## Exercise: adjusting the biaxial strain in the (100) plane to set the volume per atom of CoPtRuSi6 (Imm2)

The task is to find the biaxial strain in the (100) plane at which CoPtRuSi6 (Imm2) has a volume per atom of 14.168 Å³, within 0.020 Å³. The calculations are carried out with PBEsol in SIESTA 5.4.2. The runs are restricted to -0.75, 0, +0.75 and +1.5 %, and no other settings can be used.

At 0 %, the first calculation gives 14.291 Å³.

Our value is too high. It is known that stretching a crystal usually gives it more volume, so the search continues with −0.75 %. This gives 14.177 Å³.

This is within the tolerance, so the search stops here.